Which share of Sn replaced by Hf gives SnSe2 (single layer) a mean nearest-neighbour distance of 2.7117 Å, within 0.0030 Å? To find out, we calculate the mean nearest-neighbour distance with PBEsol in VASP 6.6.1 at several settings. We can carry out runs at 0, 25, 50, 75 and 100 % and at no other settings.

The first run, at 100 %, gives 2.6546 Å. An extreme setting was used first, and it produced a value below what we want. The search can only go one way from there. The next run, with 75 %, gives 2.6654 Å. Since we are closer but not yet there, the next run goes further, to 25 %. It gives 2.6852 Å. The result has moved towards the target without reaching it, so we go further, to 0 %, and find 2.7103 Å. The run at 0 %, with 2.7103 Å, meets the target, and we stop after four runs.